We want to find, among 13 crystals of three elements, one with a formation energy of −1.006 eV/atom (within 0.040 eV/atom). Each candidate is calculated in turn using PBE+D3(BJ) in GPAW. The table below lists the mean atomic mass of each candidate, which is known in advance.

| candidate | structure | mean atomic mass (u) |
|---|---|---|
| ReTeSe | P3m1 | 131 |
| ReWS4 | Cm | 83 |
| TiSn3Se8 | P-3m1 | 86 |
| InAuO2 | P3m1 | 86 |
| Ta2Se3S2 | C2/m | 95 |
| Hf2Pt3Se10 | P-3m1 | 115 |
| WMoS4 | Cm | 68 |
| MgSn5O6 | Cm | 59 |
| In8Se7S | P3m1 | 94 |
| ZnCdCl4 | P2/m | 53 |
| TaPt4S10 | C2/m | 85 |
| VInTe4 | P-6m2 | 113 |
| Bi4Se5S | Pm | 126 |

Among crystals of three elements, the earlier results show a trend: a higher mean atomic mass mostly comes with a higher formation energy. This tells us where to look. The first candidate, InAuO2, gives −0.422 eV/atom. This is too high. Going to a lower mean atomic mass leads to ZnCdCl4, at 53 u, which gives −1.194 eV/atom. From a straight line through the two most recent results, the target should sit at a mean atomic mass of about 61 u. The best match left is MgSn5O6 at 59 u, giving −1.496 eV/atom. MgSn5O6 does not follow the rule of thumb: its result is further from the target. So other factors besides the mean atomic mass play a role. Since the result is too low, I moved to a crystal with a higher mean atomic mass, namely TaPt4S10 (85 u), which gives −0.542 eV/atom. The linear estimate from the last two results is a mean atomic mass of roughly 72 u. WMoS4, with 68 u, is the closest of those left, and its result is −0.994 eV/atom. That does it: WMoS4 gives −0.994 eV/atom, close enough to −1.006 eV/atom. The search took five runs.